We have been determining, by calculation with r2SCAN in VASP 6.6.1, which biaxial strain in the (100) plane gives Ti2CN (Pmm2) a mean nearest-neighbour distance of 2.1866 Å to within 0.0020 Å. Our runs are restricted to -1.2, 0, +1.2 and +2.4 %, which means any answer must come from among these points.

The first run, at +2.4 %, gave 2.2000 Å. Since stretching a crystal usually moves its atoms apart, and the value found so far was too high, the search shifted to 0 %, where the result was 2.1736 Å. The last two runs, joined by a straight line, point to about +1.2 %. At +1.2 %, the nearest setting we could use, the calculation gave 2.1877 Å. Since this is within the tolerance, the search was complete.